### Search over biaxial strain in the (001) plane for a chosen volume per atom of ZrHfO4 (P2_1/c)

The target was a volume per atom of 13.220 Å³ for ZrHfO4 (P2_1/c), within 0.040 Å³, reached by varying the biaxial strain in the (001) plane. The calculations used CHGNet 0.3.0 in the chgnet package. Runs were possible only at -3, -1.5, 0, +1.5 and +3 %.

The first run, at 0 %, gave 13.021 Å³. It is known that stretching a crystal usually gives it more volume. Because the current value was too low, +3 % was chosen next. It gave 13.393 Å³. From a straight line through the last two points, the target lay at about +1.6 %. A run at the nearest available setting, +1.5 %, returned 13.214 Å³. The tolerance was met at this point, and the search for 13.220 Å³ was complete.